Setting the strain along [100] under uniaxial stress to obtain a target volume per atom for Na3V6N11 (P4bm)

The task is to find the strain along [100] under uniaxial stress at which Na3V6N11 (P4bm) has a volume per atom of 13.73 Å³, to within 0.01 Å³, using calculations with r2SCAN in the unnamed code. The calculations in this exercise can only be run at the following settings: -3, -2, -1 and 0 %.

At 0 %, where we start, the calculation gives 13.89 Å³. Since the value is too high and stretching a crystal usually gives it more volume, there is no need to test settings on the other side. The next run, at -2 %, produces 13.79 Å³.

Fitting a straight line through the last two runs, we expect the target at about -3.2 %, so the next run is at -3 %, the nearest possible setting. It gives 13.73 Å³. Since the value now falls within the tolerance, no further runs are needed, and the search finishes after three runs.